**Adjustment of biaxial strain in the (0001) plane to meet a strain normal to the plane specification for Hf2NiPtSn2 (R3m)**

Target: a strain normal to the plane of -0.59 % for Hf2NiPtSn2 (R3m), within 0.10 %. The setting varied is biaxial strain in the (0001) plane, and the strain normal to the plane is calculated with PBEsol using VASP. Only the following settings can be checked: -1.5, -0.75, +0.75 and +1.5 %.

First, at -1.5 %: 1.17 %. The value so far is too high. Since a crystal that is stretched in a plane usually gets thinner across it, the next run moves to -0.75 %, which gives 0.57 %. The next setting comes from a straight line through the last two runs, which hits the target at roughly +0.70 %. Nearest available is +0.75 %, with -0.54 %. The result meets the target (-0.59 %) within tolerance. Search complete.